Mean nearest-neighbour distance across crystals of space group P-1: progress toward a match

Which of 10 crystals of space group P-1 has a mean nearest-neighbour distance of 1.87 Å, within 0.02 Å? To answer this, we calculated the mean nearest-neighbour distance of the candidates one at a time, with PBE in VASP 6.6.1.

For each candidate we already had the mean atomic mass, as shown in the following table.

```
candidate,mean atomic mass (u)
MnP4,35.8
ScInN2,46.9
AgSnF6,42.6
Li3InMo2As2O14,31.9
ZrSiGe2O8,32.7
ScAlBr2Cl4,46.7
Rb4SnO4,58.3
CuWSe4,93.9
NaLiSc4Au2O8,45.7
In2PO5,42.6
```

Since earlier work on crystals of space group P-1 found that a higher mean atomic mass usually accompanies a larger mean nearest-neighbour distance, the candidates were chosen with this in mind. The search opened with Rb4SnO4, which gave 2.38 Å. This is too high, so we turned next to a crystal with a lower mean atomic mass, namely Li3InMo2As2O14, whose mean atomic mass is 31.9 u. It gave 1.81 Å. A linear estimate from the latest two points places the target at a mean atomic mass of about 34.7 u, and MnP4, whose mean atomic mass of 35.8 u is closest among those left, gave 2.22 Å. Following a straight line through the previous two results, we looked for a mean atomic mass near 32.5 u. The best match left was ZrSiGe2O8, with 32.7 u, and it gave 1.87 Å. The search therefore stopped with this crystal as the one being looked for.